Screening crystals that contain zirconium for a given mean nearest-neighbour distance

The goal is a crystal with a mean nearest-neighbour distance of 1.87 Å. A deviation of up to 0.03 Å is accepted. There are 10 crystals that contain zirconium to choose from. We calculate them one by one with PBE in VASP.

Each candidate is listed below with its known mean atomic mass.

```
candidate,mean atomic mass (u)
ZrHf (P-6m2),135
ZrCuSiAs (P4/nmm),64
ZrOs2 (P6_3/mmc),157
ZrSnH2 (Pmm2),53
Zr5TiV2C4N4 (P2/m),44
ZrHfSi4 (Pmma),64
ZrSi2GeO8 (R3m),29
ZrRu2Mo (P4/mmm),97
Zr2Rh2BiSb (R3m),120
Zr3GeO8 (Amm2),40
```

Earlier results for crystals that contain zirconium show that those with a higher mean atomic mass mostly have a larger mean nearest-neighbour distance. This guides the choice of candidate.

The search begins with ZrCuSiAs, which gives a mean nearest-neighbour distance of 2.61 Å. Since the result is too high, ZrSi2GeO8 comes next. Its mean atomic mass of 29 u is lower. The calculation gives 1.66 Å. The last two results define a straight line. It meets the target at a mean atomic mass of about 37 u. Zr3GeO8, at 40 u, is nearest among those left. It yields 1.97 Å. The target was 1.87 Å. By the data and the search rule, the wanted mean atomic mass lies between 29 u and 40 u. None of the remaining candidates lies in this range. The closest was Zr3GeO8, at 1.97 Å. So the search found no crystal.